Matching a required formation energy within crystals of four elements

I want to find which of the 15 crystals of four elements reaches a formation energy of −2.996 eV/atom, within 0.100 eV/atom. To answer this I calculate one candidate at a time with LDA in VASP 6.6.1. The mean atomic mass of each candidate is known in advance, as listed here.

```
candidate     structure  mean atomic mass (u)
Na2Hg2SeC         P-6m2                    90
NiRuSiGe             Pm                    65
Ta2Nb2AsP3           C2                    89
MgZnCd2Te4          I-4                   103
ZrTiGe2O6          I4mm                    38
TaWSiC              R3m                   101
ScAlGa2O6            Cm                    31
HfSiN2O              Cc                    50
Ca2CuCl2O2       I4/mmm                    35
Rb2Zn3TeN2       P6/mmm                    65
Ga3SbAsP           Imm2                    73
AlGa2Sb4As        P-4m2                    91
Sc2SiGeO7            Cm                    28
Cs2Ge2Br3Cl3         Cm                    76
AlGa6InAs8        I-42m                    72
```

Among crystals of four elements, a higher mean atomic mass has mostly gone with a higher formation energy in earlier results, so I chose the next candidate on that basis. For HfSiN2O, the first candidate, I get −2.155 eV/atom. The value lies above the target, which points to a lower mean atomic mass. The next candidate is Ca2CuCl2O2, with 35 u, and it yields −2.391 eV/atom. Above the target, so next comes Sc2SiGeO7, whose mean atomic mass is lower at 28 u. It gives −3.238 eV/atom. A straight line through the last two results puts the target at a mean atomic mass of about 30 u. Of the remaining candidates, ScAlGa2O6 comes nearest (31 u), and it gives −2.947 eV/atom. The result meets the target value −2.996 eV/atom, so this is the crystal I was looking for.